Using VASP with PBEsol, the search determines the biaxial strain in the (0001) plane at which the maximum atomic spin moment of YFe3 (R-3m) equals 1.979 μB, within a tolerance of 0.007 μB. Calculations are limited to a fixed set of settings, namely -2, -1, 0, +1 and +2 %.

The initial run is made at -1 % and returns 1.906 μB. Because the result is too low and one run cannot tell which way to go, 0 % is tried as a second setting, giving 1.949 μB. A straight line through the last two runs reaches the target at about +0.7 %. The nearest available setting is +1 %, which gives 1.975 μB. Since the result falls inside the tolerance, the search is complete after three runs.